Selecting one of the crystals that contain carbon by its effective electron mass

Among 14 crystals that contain carbon, one was sought whose effective electron mass came to 0.457 mₑ, to within 0.020 mₑ. The candidates were calculated one by one with rSCAN, using VASP 6.6.1. Before these calculations, the structures had been relaxed with a different method, PBEsol.

The table below lists the band gap of the candidates, taken from earlier calculations.

```
candidate  structure  band gap (eV)
TiSi6C7          R3m            1.1
CaCO3           R-3c            5.7
SiC              R3m            2.2
Sc3C2Cl        P-3m1            0.7
Si7SnC8          R3m            0.9
Si7GeC8          R3m            1.9
GaC2N         P222_1            0.9
CaZnC2O6         R-3            4.7
AlC2N         P222_1            0.9
BaCO3           Pnma            4.9
ZnCO3           R-3c            4.3
SrCO3           Pnma            5.0
SiCO4          F-43m            6.3
CdCO3           Pnma            2.9
```

Among crystals that contain carbon, a larger band gap had mostly gone with a larger effective electron mass in earlier results. The choice of candidates followed this trend.

The first crystal calculated was SiCO4. Its effective electron mass came out at 0.648 mₑ.

As the value was above the target, SrCO3 was calculated next, having a smaller band gap, 5.0 eV. It gave 1.001 mₑ.

Against expectation, the result for SrCO3 lay further from the target, showing that the band gap was not all that counted. Further candidates followed. Since the result was too high, the search moved to SiC, a crystal with a smaller band gap of 2.2 eV. Its value was 0.498 mₑ.

By a linear estimate through the last two results, the target lay at a band gap of about 2.0 eV. Of those not yet calculated, Si7GeC8, at 1.9 eV, came closest. It gave 0.462 mₑ.

With this, the crystal in question had been found, and the search concluded.